Finding the share of Cd replaced by Zn at which K2Cd2O3 (P2_1/c) has the desired band gap

The question is at which share of Cd replaced by Zn the band gap of K2Cd2O3 (P2_1/c) reaches 2.06 eV, within 0.05 eV. I answered it with HSE06 calculations in VASP 6.6.1. The crystal structures were relaxed with PBEsol beforehand, and these calculations use those geometries. The set of possible settings is fixed: 0, 25, 50, 75 and 100 %.

Starting at 50 %, the result is 2.48 eV. Too high, and one result says nothing about the direction. The next run, at 0 %, gives 1.91 eV. The results at 0 % and 50 % fall on either side of the target, so 25 % was chosen between them. It gives 2.18 eV. No available setting hits 2.06 eV within the tolerance. The target falls between 0 % and 25 %, and of these 25 % comes closest with 2.18 eV. Linear interpolation between them puts the target at roughly 14 %.